### Target maximum zone-centre phonon frequency without LO shift in crystals that contain tin: candidate search

13 crystals that contain tin are candidates. Goal: maximum zone-centre phonon frequency without LO shift 771 cm⁻¹ within 30 cm⁻¹. The maximum zone-centre phonon frequency without LO shift of each is computed in turn with r2SCAN in the unnamed code.

Candidates and their known mean atomic mass:

| candidate | structure | mean atomic mass (u) |
|---|---|---|
| ZrSnO4 | P2_1/c | 45.66 |
| BaSnO3 | cubic perovskite | 60.81 |
| Ge2SnO6 | C2/c | 40.00 |
| Ba2SnPbO6 | Fm-3m | 69.66 |
| Co2Sn3Pb | Fmm2 | 113.53 |
| Sn8Te4SeS3 | R-3m | 102.20 |
| SrTi2SnO6 | Amm2 | 39.81 |
| Ge3Sn | C2/m | 84.15 |
| ZrSnTe | P4/nmm | 112.51 |
| Si3Ge6SnPb2 | P31m | 87.76 |
| CaSn2PbO6 | P4/mmm | 58.07 |
| LaPdSn | half-Heusler | 121.35 |
| Si6GeSn | P-42m | 44.98 |

The choice relies on earlier results for crystals that contain tin: where the mean atomic mass is higher, the maximum zone-centre phonon frequency without LO shift is mostly lower.

First candidate: BaSnO3. Its maximum zone-centre phonon frequency without LO shift is 617 cm⁻¹. The value is too low. ZrSnO4, with a lower mean atomic mass of 45.66 u, comes next and gives 764 cm⁻¹. This crystal matches the target of 771 cm⁻¹. The search ends after two runs.